Using HSE06 in VASP, we look for the volume per atom that brings the pressure of C (diamond) to −23.0 GPa, within 2.0 GPa. The runs are restricted to 5.404, 5.445, 5.558, 5.571, 5.616, 5.672, 5.694, 5.695, 5.785, 5.898 and 6.012 Å³. No other settings can be used.

Starting at 5.445 Å³, the result is 12.3 GPa. The value so far is too high. Since a smaller volume means a higher pressure, the next run moves to 5.616 Å³, which gives −2.8 GPa. On a straight line through the two most recent points, the target would be met at about 5.845 Å³. The closest available setting, 5.898 Å³, gives −23.5 GPa. This meets the target of −23.0 GPa within the tolerance, so no further runs are needed.